Using the unnamed code with PBE, we search for the biaxial strain in the (001) plane at which the mean nearest-neighbour distance of MnFe6Co (P4/mmm) comes to 2.4461 Å within 0.0005 Å. Runs can be carried out at -1.5, -1, -0.5 and 0 % but not in between or beyond these settings.

A first calculation at 0 % yields 2.4499 Å.
So far the value is too high. Since stretching a crystal usually moves its atoms apart, the next run moves to the side that this points to, with −0.5 %, and gives 2.4461 Å.
Since this lies within the tolerance, no further runs are needed.